## Finding the biaxial strain in the (001) plane that gives Si5GeSnC5 (Cm) a chosen density

For Si5GeSnC5 (Cm), the aim is a density of 3.28 g/cm³, within 0.01 g/cm³. The biaxial strain in the (001) plane is varied, and each setting is calculated with r2SCAN in the unnamed code. The accessible settings are limited to -2, -1, 0, +1 and +2 %.

The first setting tried is 0 %. It gives 3.23 g/cm³. So far the value is too low. The relevant fact is that stretching a crystal usually lowers its density. Accordingly, -2 % is tried next. Its result is 3.33 g/cm³.

Drawing a straight line through the two latest points places the target near -1.0 %. The run is made at -1 %, the nearest available setting, and gives 3.28 g/cm³. With this value the target is reached within the tolerance. The search is complete.